**A screen of crystals of three elements for a chosen maximum zone-centre phonon frequency without LO shift**

The task is to find, among 12 crystals of three elements, a crystal whose maximum zone-centre phonon frequency without LO shift is 1070 cm⁻¹, within 30 cm⁻¹. Each candidate is calculated in turn with MACE-MPA-0+D3(BJ) as implemented in MACE 0.3.16.

The following table gives the mean atomic mass, which is known for all candidates.

\begin{tabular}{lrr}
\hline
candidate & structure & mean atomic mass (u) \\
\hline
Zn2PI & P3m1 & 72.16 \\
ZnSnO2 & P3m1 & 54.02 \\
HfTiS4 & I4\_1/amd & 59.10 \\
TaAl3O7 & Cmmm & 33.99 \\
ScInO3 & R-3c & 41.55 \\
La2Si2O7 & Fd-3m & 40.54 \\
LiPSe2 & Cm & 48.96 \\
LaLuSe3 & Pnma & 110.16 \\
In6SbAs5 & P3m1 & 98.77 \\
LiBiO2 & P4mm & 61.98 \\
Si3As2O9 & P6\_3/m & 27.01 \\
LuGa3O6 & Cm & 48.01 \\
\hline
\end{tabular}

For crystals of three elements, earlier results indicate that the maximum zone-centre phonon frequency without LO shift is mostly lower when the mean atomic mass is higher. The search makes use of this. Starting with TaAl3O7, we obtain a maximum zone-centre phonon frequency without LO shift of 923 cm⁻¹. With the result below the target, we continue with Si3As2O9, whose mean atomic mass is lower at 27.01 u. It gives 1052 cm⁻¹. With this result, the crystal sought has been found, after two runs in total.